For Mo2TeSe3 (P3m1), which biaxial strain in the (0001) plane brings the density to 7.51 g/cm³, within 0.02 g/cm³? We calculate it with PBE+D3(BJ), using the unnamed code. Any run has to use one of -1.5, -0.75, 0, +0.75 and +1.5 %. Settings in between are not available.

We start at +1.5 % and get 7.24 g/cm³.

The current value is too low, and stretching a crystal usually lowers its density. So the next run uses 0 %. The result is 7.41 g/cm³.

A linear estimate through the last two runs points to about -0.88 %. We run the nearest setting, -0.75 %, and obtain 7.50 g/cm³.

The result matches 7.51 g/cm³ within the tolerance, which ends the search after three runs.